## Tuning the band gap of CaSe (rock salt) through the shear strain between [001] and [110]

Which shear strain between [001] and [110] brings the band gap of CaSe (rock salt) to 1.774 eV, within 0.005 eV? PBEsol calculations in VASP 6.6.1 give the answer. Calculations can be done at 0, +1.12, +2.25 and +3.38 % and at no other settings.

First run at 0 %: 1.875 eV. Because the first run already sits at the end of the available range and its result is too high, the search continues on the one remaining side with +2.25 %, which yields 1.809 eV. Drawing a straight line through the last two results puts the target near +3.4 %. The closest available setting is +3.38 %, which gives 1.774 eV. The target, 1.774 eV, is reached within tolerance, so the search ends here after three runs.